At which biaxial strain in the (100) plane does the maximum zone-centre phonon frequency without LO shift of Ba2LaRuO6 (P-1) reach 730.80 cm⁻¹, within 0.60 cm⁻¹? Calculations with r2SCAN in the unnamed code answer this. Runs are possible only at -0.5, 0, +0.5 and +1 %.

The search begins at -0.5 %, which gives 743.55 cm⁻¹. The first run used an end setting. Its result is too high. So the remaining candidates all lie on one side. The run at 0 % comes next. It yields 739.54 cm⁻¹.

The linear estimate from the last two runs is about +1.09 %. The next run uses the nearest available setting, +1 %, and gives 730.95 cm⁻¹. The result is close enough to the target. No further runs are needed.